For GaSb (zinc blende), we look for the biaxial strain in the (110) plane giving a band gap of 0.916 eV, accepting results within 0.010 eV. The calculations use mBJ in VASP. All structures were first relaxed with PBEsol and then used unchanged in the calculations. The permitted settings are fixed at -1, 0, +1 and +2 %, and no other values can be requested.

At 0 %, the initial run yields 0.892 eV.

Too low. A single run cannot indicate the direction of change, so we try +2 % next, which gives 0.500 eV.

Since the result moved away from the target, −1 %, on the opposite side, is tried next and gives 0.922 eV.

The result is close enough to 0.916 eV, and the search stops here after three runs.